Using PET-OMAD-S in UPET 0.3.1, we search for the pressure at which the mean nearest-neighbour distance of ZrP (rock salt) equals 2.579 Å within 0.003 Å. Keep in mind that runs exist for 0, 2.5, 5 and 7.5 GPa only.

We start at 2.5 GPa and get 2.602 Å.
So far the value is too high. Since pressure usually brings the atoms closer together, the next run uses 7.5 GPa, which gives 2.574 Å.
With the target bracketed by 2.5 GPa and 7.5 GPa, the next setting is 5 GPa. It gives 2.587 Å.
Between 5 GPa and 7.5 GPa there is no other setting to try, and the target of 2.579 Å falls between their results. Neither result is within the tolerance. We report 7.5 GPa as the closest, with 2.574 Å, and note that a straight line between the two results crosses 2.579 Å at about 6.5 GPa.

Here are all of these runs together, in the order we carried them out.

| pressure (GPa) | mean nearest-neighbour distance (Å) |
|---|---|
| 2.5 | 2.602 |
| 7.5 | 2.574 |
| 5 | 2.587 |